## SiGe7 (P-4m2): which biaxial strain in the (001) plane gave the density we were after

What we set out to find was the biaxial strain in the (001) plane that brought the density of SiGe7 (P-4m2) to 5.098 g/cm³ within 0.008 g/cm³, using r2SCAN calculations in GPAW 26.7.0. Only the settings -2.4, -1.6, -0.8 and 0 % are admissible for the calculations.

The first run, at 0 %, gave 4.946 g/cm³. Since stretching a crystal usually lowers its density, and our value was too low, we went to -0.8 % next. It came out at 4.996 g/cm³. From the last two runs, a linear estimate gave about -2.43 %. We could not run exactly there, so we took -2.4 % and got 5.103 g/cm³. That landed within the tolerance, which ended the search.